Matching a required mean nearest-neighbour distance within a set of crystals that contain tellurium

Using PBEsol in GPAW, the mean nearest-neighbour distance is calculated for one candidate after another, in order to find which of 12 crystals that contain tellurium reaches 3.088 Å within 0.030 Å. The table below lists the mean atomic mass of each candidate, which is already known.

```json
[
  {"candidate": "Ga2TeS2 (I4/mmm)", "mean atomic mass (u)": 66.2},
  {"candidate": "Mg2ZnHgTe3Se (Pm)", "mean atomic mass (u)": 97.0},
  {"candidate": "AlAgTeSe (I2_12_12_1)", "mean atomic mass (u)": 85.4},
  {"candidate": "ZnBe3Cd2Te3Se3 (P31m)", "mean atomic mass (u)": 78.1},
  {"candidate": "GeBiTe2 (P2/m)", "mean atomic mass (u)": 134.2},
  {"candidate": "TlSbTe2 (R-3m)", "mean atomic mass (u)": 145.3},
  {"candidate": "Fe2TeSO8F2 (C2)", "mean atomic mass (u)": 31.2},
  {"candidate": "Pb4Te2SeS (P2/m)", "mean atomic mass (u)": 149.4},
  {"candidate": "Sn4PbTe4Se (I4/mmm)", "mean atomic mass (u)": 127.1},
  {"candidate": "IrTeO (P3m1)", "mean atomic mass (u)": 111.9},
  {"candidate": "In2Te5 (I4/m)", "mean atomic mass (u)": 123.9},
  {"candidate": "ZnPb2TeSe2 (P-3m1)", "mean atomic mass (u)": 127.6}
]
```

Earlier results for crystals that contain tellurium show that those with a higher mean atomic mass mostly have a larger mean nearest-neighbour distance. This guides the choice of candidates.

1. For ZnPb2TeSe2, the first candidate, the calculation gives 2.910 Å.
2. As the value falls short of the target, the next candidate should have a higher mean atomic mass. This is TlSbTe2, at 145.3 u, which gives 3.125 Å.
3. Since the value is too high, a candidate with a lower mean atomic mass is chosen, namely GeBiTe2 (134.2 u). The calculation gives 3.090 Å.

The search is thus complete: this crystal meets the requirement within the tolerance.